We want the biaxial strain in the (0001) plane that brings the volume per atom of AlAuTe2 (P3m1) to 29.624 Å³. A deviation of up to 0.080 Å³ is accepted. The runs use PBEsol, in VASP. We can only run the calculations at -3.6, -2.4, -1.2 and 0 %.

At -1.2 %, the starting point, the value is 29.797 Å³. The current value is too high. It is known that stretching a crystal usually gives it more volume. This points towards -3.6 %, which gives 28.988 Å³. The target is now bracketed by -3.6 % and -1.2 %. In between lies -2.4 %. There the value is 29.385 Å³. We stop here with no setting found. Between the neighbours -2.4 % and -1.2 %, the results straddle 29.624 Å³. Neither is within the tolerance. -1.2 % is nearest, giving 29.797 Å³. A straight line through both results hits the target at around -1.7 %.